Selecting among crystals that contain germanium by band gap

The search covers 15 crystals that contain germanium, looking for a band gap of 0.520 eV with a tolerance of 0.100 eV. Each candidate is calculated separately with PBE in Quantum ESPRESSO. Before these calculations, the geometries were relaxed with PBEsol. The mean atomic mass of each candidate is already known and listed below.

| candidate | mean atomic mass (u) |
|---|---|
| Ge2SiN4 (I-42d) | 32.8 |
| ZnCu2GeSe4 (I-4) | 72.6 |
| Si2Ge (P-3m1) | 42.9 |
| HfGeO4 (Cmmm) | 52.5 |
| GeBiSbSe4 (I-4m2) | 102.8 |
| SiGe5Sb8 (Pm) | 97.5 |
| Ta2NbSi3Ge3 (C2) | 84.1 |
| Ru2SiGe (Pmn2_1) | 75.7 |
| Pd6Si5Ge (P4mm) | 71.0 |
| Ti4Nb4Si5Ge3 (Pm) | 57.6 |
| ZrSi2GeO8 (Cmm2) | 29.0 |
| ZrGeO4 (P-42_1m) | 38.0 |
| ZrSi4GeN8 (F-43m) | 27.7 |
| Si7Ge (P-43m) | 33.7 |
| Si5Ge2C3 (C2) | 32.2 |

Among crystals that contain germanium, a higher mean atomic mass mostly goes with a smaller band gap, according to earlier results. The search uses this trend to pick the next candidate.

1. First, Ru2SiGe is calculated, giving a band gap of 0.000 eV.
2. This is too low, so a crystal with a lower mean atomic mass is next: Pd6Si5Ge, with 71.0 u. It gives 0.000 eV.
3. A value that is too low calls for a lower mean atomic mass, so Ti4Nb4Si5Ge3, whose mean atomic mass is 57.6 u, is calculated next, giving 0.000 eV.
4. Since the result falls short of the target, the next choice is Si2Ge, whose mean atomic mass of 42.9 u is lower. It yields 0.555 eV.

This crystal is the one sought, which ends the search after four runs.